**Selecting a crystal from films with (0001) faces by its work function**

The aim of this numerical experiment is to find, among 14 films with (0001) faces, one whose work function is 4.978 eV within 0.070 eV. The work function is calculated with PBE in Quantum ESPRESSO 7.5, one candidate at a time.

The following table lists the mean nearest-neighbour distance of each candidate, as known from earlier calculations.

```
candidate        crystal structure                     film  mean nearest-neighbour distance (Å)
Li5Sn2(0001)                  R-3m                    6.6 Å                                2.715
Cu2Ag(0001)                      –   7 Å, Cu at the surface                                2.713
Hf(0001)                       hcp                   17.7 Å                                3.054
Sc2Zr3Hf3(0001)                  –  10 Å, Zr at the surface                                3.013
LaSc2(0001)                      –   9 Å, Sc at the surface                                3.437
In3Pd2(0001)                 P-3m1                   16.9 Å                                2.786
TiNi3(0001)               P6_3/mmc                   18.7 Å                                2.493
Cu3Sn(0001)               P6_3/mmc                    8.6 Å                                2.641
NbC(0001)                        –   9 Å, Nb at the surface                                2.102
Cu2Ir(0001)                      –  13 Å, Ir at the surface                                2.572
TaSi2(0001)                      –   9 Å, Ta at the surface                                2.598
TaCo3(0001)                   R-3m                   10.4 Å                                2.489
Co(0001)                       hcp                   17.8 Å                                2.456
WSn2(0001)                  P6_222                   10.0 Å                                2.787
```

In earlier results for films with (0001) faces, those with a larger mean nearest-neighbour distance have mostly shown a smaller work function, and the selection of candidates relies on this.

As the first candidate we take Sc2Zr3Hf3(0001). Its work function comes out at 4.111 eV.

To raise the value toward the target, a crystal with a smaller mean nearest-neighbour distance is chosen next: Cu3Sn(0001), at 2.641 Å, which gives 4.415 eV.

The result is below the target, so we continue with TaCo3(0001), a candidate with a smaller mean nearest-neighbour distance (2.489 Å), and obtain 5.065 eV.

By a straight line through the last two results, the target lies near a mean nearest-neighbour distance of 2.509 Å. TiNi3(0001) comes closest among the rest (2.493 Å) and gives 4.953 eV.

That agrees with the target of 4.978 eV closely enough, so this is the crystal in question, and the search stops.